**Finding the biaxial strain in the (001) plane at which Si2Ge (Imm2) reaches a chosen density**

Calculations with PET-OMAD-S in UPET are used to find out which biaxial strain in the (001) plane brings the density of Si2Ge (Imm2) to 3.457 g/cm³, to within 0.004 g/cm³. It should be kept in mind that runs are possible only at -0.8, 0, +0.8 and +1.6 %.

A first run is made at +1.6 %, and it gives 3.372 g/cm³. The current result is too low. From physics it is known that stretching a crystal usually lowers its density. Following this, the next run used +0.8 % and gave 3.400 g/cm³.

The last two results suggest, using a straight line, that the target lies at about -0.83 %. The run at -0.8 %, the nearest available setting, gives 3.459 g/cm³. This is within the tolerance of the target, so the search ends here.